We looked for a crystal with a minimum direct gap of 7.6 eV, give or take 0.2 eV, among 14 crystals of two elements. Candidates were calculated one by one with PBE0@PBE in GPAW. The structures used here come from an earlier relaxation with PBEsol.

The mean atomic mass is already known for every candidate and is listed below.

\begin{tabular}{lr}
\hline
candidate & mean atomic mass (u) \\
\hline
SnO2 (Pa-3) & 50 \\
Nb2O5 (Pmmn) & 38 \\
LiI (wurtzite) & 67 \\
CdS (wurtzite) & 72 \\
CsI3 (Pnma) & 128 \\
CdF2 (P6\_222) & 50 \\
CO2 (C2/c) & 15 \\
SiTe2 (I-42d) & 94 \\
AlP (wurtzite) & 29 \\
CaH2 (Pnma) & 14 \\
CaCl2 (Pnnm) & 37 \\
Ga2O3 (C2/m) & 37 \\
Al2O3 (C2/m) & 20 \\
Na2O (antifluorite) & 21 \\
\hline
\end{tabular}

Among crystals of two elements, a higher mean atomic mass has mostly gone with a smaller minimum direct gap in earlier results, and the search uses that as a guide.

Starting with CO2, we get 10.4 eV.

That is too high, so next comes a crystal with a higher mean atomic mass: SnO2, at 50 u. It gives 3.2 eV.

A linear estimate from the last two results points to a mean atomic mass of about 29 u. The closest remaining candidate is AlP, at 29 u, and it gives 3.9 eV.

Since that is too low, we pick Al2O3, whose mean atomic mass is lower at 20 u. Its result is 7.5 eV.

So this is the crystal we were looking for.